The goal is a minimum direct gap of 0.8 eV, within 0.1 eV, found among 9 crystals of space group P6_3/mmc that contain bismuth. The minimum direct gap of each candidate is calculated in turn with PBE in VASP. From earlier calculations, we already know the mean nearest-neighbour distance of every candidate. The table lists them.

| candidate | mean nearest-neighbour distance (Å) |
|---|---|
| BiF3 | 2.374 |
| AgBiO2 | 2.158 |
| Li3Bi | 2.764 |
| AlBiO3 | 1.981 |
| NaBiO2 | 2.218 |
| GaBiO3 | 2.042 |
| LiBiO2 | 1.949 |
| LiBeBi | 2.692 |
| Ba3BiN | 2.952 |

Among crystals of space group P6_3/mmc that contain bismuth, a larger mean nearest-neighbour distance has mostly gone with a smaller minimum direct gap in earlier results. That guides the choice here.

First up is AgBiO2, with a minimum direct gap of 1.7 eV.

Since the result is too high, we turn to BiF3, which has a larger mean nearest-neighbour distance (2.374 Å). It gives 5.1 eV.

The result for BiF3 moved away from the target, against the rule of thumb. So the mean nearest-neighbour distance is not all that counts. Since the result is too high, we turn to Ba3BiN, which has a larger mean nearest-neighbour distance (2.952 Å). It gives 0.6 eV.

That is too low, so next is a crystal with a smaller mean nearest-neighbour distance. This is Li3Bi, at 2.764 Å, and it gives 0.8 eV.

That fits the target of 0.8 eV. The crystal is found after four runs.